Bismuth-doped crystals: identification of a crystal with a target change in volume per atom

To identify a crystal with a change in volume per atom of 1.0 % (tolerance 0.2 %) among 12 bismuth-doped crystals, candidates were calculated sequentially with PBE in VASP 6.6.1. Values of distance to the site's neighbours for each candidate, from earlier calculations, are listed below.

| candidate | crystal structure | defect | mean distance to neighbours (Å) |
|---|---|---|---|
| CaPd2Ge2 | I4/mmm | Bi-doped, −1.5% biaxial strain in the (001) plane, cell of 25 atoms | 2.7706 |
| Si4Ge5Sn2C | Cm | Bi-doped, cell of 24 atoms | 2.4018 |
| NiO | rock salt | Bi-doped, cell of 32 atoms | 2.3174 |
| HfGeO4 | I4_1/a | Bi-doped, cell of 24 atoms | 2.1212 |
| Hf2TiNbN4 | P2/m | Bi-doped, cell of 32 atoms | 2.3505 |
| ZrSi2Ge3N8 | Imm2 | Bi-doped, cell of 28 atoms | 2.2668 |
| Ag3AsS4 | P-43m | Bi-doped, cell of 32 atoms | 2.6291 |
| SrLi2HfGe2 | P-62m | Bi-doped, cell of 36 atoms | 2.7965 |
| Ir3WO8 | Immm | Bi-doped, cell of 24 atoms | 2.2413 |
| Sr3SbN | Pm-3m | Bi-doped, cell of 35 atoms | 3.7045 |
| FeSe | NiAs type | Bi-doped, cell of 32 atoms | 2.7589 |
| Hf2SiSnO8 | Pmmm | Bi-doped, cell of 36 atoms | 2.2486 |

Earlier results show that changes in volume per atom of bismuth-doped crystals mostly fall as their distances to the site's neighbours rise. The choice of candidates follows this. For Bi-doped HfGeO4, the first candidate, the calculated change in volume per atom is 5.8 %. The result exceeds the target. The next candidate has a larger distance to the site's neighbours: Bi-doped SrLi2HfGe2 (2.7965 Å), which gives 1.3 %. Above target. Next is Bi-doped Sr3SbN, with a larger distance to the site's neighbours (3.7045 Å). Result: 0.3 %. Search status: closed, no match. Expected distance to the site's neighbours of the wanted crystal: 2.7965 Å to 3.7045 Å, as inferred from the completed runs and the search rule. Untried candidates in this interval: none. Closest result: Bi-doped SrLi2HfGe2, with 1.3 %.